**Selecting among crystals of three elements by volume per atom**

Among 8 crystals of three elements, the search looks for one with a volume per atom of 10.7 Å³, within 0.9 Å³. Each candidate is calculated separately with PBEsol in VASP. The mean atomic mass of each candidate is already known and is listed below.

| candidate | structure | mean atomic mass (u) |
|---|---|---|
| AlIn2Sb3 | P3m1 | 103.65 |
| MgP2O6 | C2/c | 20.25 |
| Li2CuN | P3m1 | 22.86 |
| V2SbTe | P-6m2 | 87.81 |
| TiV2W | Heusler | 83.40 |
| NaSbTe2 | P3m1 | 99.99 |
| Sn5Se4S | R-3m | 94.15 |
| In3Ag3Bi2 | Pm | 135.75 |

In crystals of three elements, the volume per atom is mostly larger when the mean atomic mass is higher, as earlier results show. The search uses this trend to pick candidates.

1. The first candidate is V2SbTe, with a volume per atom of 20.1 Å³.
2. Too high. The next candidate, Li2CuN, has a lower mean atomic mass of 22.86 u and gives 10.7 Å³.

The result is close enough to the target, and the search stops at this crystal.